To find a crystal with an elastic constant C44 of 81.68 GPa within 5.00 GPa among 11 crystals that contain titanium, candidates are calculated one after another with PET-OMat-S in UPET. Earlier calculations give the formation energy of each candidate, listed in the table below.

\begin{tabular}{lrr}
\hline
candidate & structure & formation energy (eV/atom) \\
\hline
TiTaNbCo9 & P4mm & -0.220 \\
Ti2AlMo & Heusler & -0.319 \\
Ti2MnFe & P4/mmm & -0.368 \\
TiPt6Si2 & P-6 & -0.648 \\
Ti3Ni2Mo & P4/mmm & -0.309 \\
ZrHfTi2Mo8 & P3m1 & -0.051 \\
HfTiAg3 & P4mm & -0.027 \\
TiTaAlRu & P4mm & -0.332 \\
TiCr3N4 & Pm-3m & -0.776 \\
HfTiVN3 & P3m1 & -1.517 \\
Ti2NbN3 & P-3m1 & -1.499 \\
\hline
\end{tabular}

Within crystals that contain titanium, those with a higher formation energy have mostly shown a lower elastic constant C44 in earlier results, and the selection follows this rule. First, Ti2NbN3 is calculated, giving an elastic constant C44 of 167.76 GPa. With the result above the target, the search moves to a higher formation energy and takes TiPt6Si2 (−0.648 eV/atom), which gives 73.36 GPa. Joining the last two points by a straight line gives about −0.723 eV/atom as the formation energy for the target. Among those left, TiCr3N4 at −0.776 eV/atom is nearest, with a result of 81.52 GPa. The search therefore ends here, with this crystal as the one sought.